We have 13 crystals of space group Imm2 and want one with a Debye temperature of 273.96 K, give or take 20.00 K. The Debye temperature is calculated with PET-MAD-S 1.6, using UPET, for one crystal at a time.

From earlier calculations we already know the volume per atom of every candidate. These values are collected in the following table.

| candidate | volume per atom (Å³) |
|---|---|
| PdPtBr8 | 27.5 |
| Si2Ge2SnC | 19.1 |
| TaNb5P6 | 15.9 |
| Cu2SiTe3 | 26.1 |
| Zn3Cd4Te7 | 32.2 |
| Al2GaP3 | 20.4 |
| Al3P2N | 16.5 |
| Hf3Ge3N8 | 11.8 |
| GaInTlSb3 | 33.7 |
| Ba4Cu4SbAsP2 | 25.3 |
| Al2Ga3As3N2 | 17.4 |
| CaSi6N8 | 11.7 |
| Zn3Cd2TeSe4 | 26.2 |

Among crystals of space group Imm2, a larger volume per atom has mostly gone with a lower Debye temperature in earlier results. This tells us where to look first.

For Al2Ga3As3N2, our first candidate, the calculation gives 437.05 K. Too high. We therefore choose Ba4Cu4SbAsP2, with a larger volume per atom of 25.3 Å³, and obtain 266.30 K. That is within the tolerance, so this crystal is the one we wanted.